We look for a crystal with a minimum direct gap of 0.747 eV, within 0.100 eV, among 13 crystals that contain arsenic, calculating one candidate after another with HISS+SOC in the unnamed code. Before any of these values were calculated, the structures were relaxed using r2SCAN. For every candidate, the mean atomic mass is known in advance:

```
candidate	mean atomic mass (u)
Al2SbAs (Pmn2_1)	63
Ga7Sb3As4 (R3m)	82
Al5SbAs3P (R3m)	51
In2AgAsSe2 (I-4m2)	95
GaIn3As4 (Pmm2)	89
In2SbAs (Pmn2_1)	107
In5Sb2As3 (Imm2)	104
Al7Sb3As4 (R3m)	61
B5SbAs3P (R3m)	43
AlGa3InAs5 (R3m)	73
Ga2InAs2P (P3m1)	73
Ga3In2As5 (I-4m2)	81
CuPbAsO4 (P-1)	59
```

Earlier results for crystals that contain arsenic show that those with a higher mean atomic mass mostly have a smaller minimum direct gap, which helps to guide the choice.

The first candidate is CuPbAsO4, with a minimum direct gap of 3.852 eV.

The last result is too high. Going to a higher mean atomic mass means In2SbAs, with 107 u, and its result is 0.171 eV.

A linear estimate from the two latest results places the target at about 99 u in mean atomic mass. In2AgAsSe2, at 95 u, is the closest remaining candidate, giving 0.796 eV.

This crystal is the one the search set out to find.